**Finding the pressure that gives Al (fcc) its desired electron–phonon coupling constant**

At which pressure does the electron–phonon coupling constant of Al (fcc) reach 0.34, within 0.01? Calculations with PBEsol in ABINIT are used to answer this question. Within this study, a crystal can be computed at 0, 3, 6, 9 and 12 GPa only.

The search begins at 0 GPa, where the result is 0.40. With the extreme setting of the first run giving too high a result, every remaining candidate lay on a single side of it. Of these, 6 GPa was tried next, and the calculation returned 0.34. That is close enough to the target of 0.34, so the search stops after two runs.